Target effective hole mass within crystals of space group R3m

Goal: find which of 11 crystals of space group R3m has an effective hole mass of 0.268 mₑ, within 0.020 mₑ. The effective hole mass is calculated for one candidate at a time with GLLB-SC in GPAW. Geometries come from an earlier relaxation with PBE.

Minimum direct gap of each candidate, from earlier calculations:

```
candidate  minimum direct gap (eV)
CdPbSe2                      2.509
AlBAs2                       0.762
Al2SbP                       1.240
GaAlN2                       4.101
ZnPbS2                       2.828
Ga2CS                        1.781
AlBiO3                       5.086
Ga2AsP                       1.400
GaAlP2                       2.884
CdPbTe2                      2.063
ZnCdTe2                      1.194
```

The choice follows earlier results for crystals of space group R3m: those with a larger minimum direct gap mostly have a larger effective hole mass as well.

The first candidate is AlBiO3. Its effective hole mass comes out as 1.743 mₑ. That is too high, so the next candidate should have a smaller minimum direct gap: AlBAs2, with 0.762 eV, which gives 0.216 mₑ. Following a straight line through the last two results, a minimum direct gap of about 0.909 eV should fit. ZnCdTe2, with 1.194 eV, is the nearest remaining and gives 0.192 mₑ. The result for ZnCdTe2 moved away from the target, against the rule of thumb, so the minimum direct gap is not all that counts. The search goes on. To raise the result, the next crystal has a larger minimum direct gap: Ga2AsP, at 1.400 eV. Its calculation gives 0.154 mₑ. Against the rule of thumb, Ga2AsP moved the result away from the target. So the minimum direct gap is not the only factor. Searching on. Since the value is too low, Ga2CS is tried next for its larger minimum direct gap of 1.781 eV. It gives 0.287 mₑ. Close enough to 0.268 mₑ, so this crystal is the one looked for.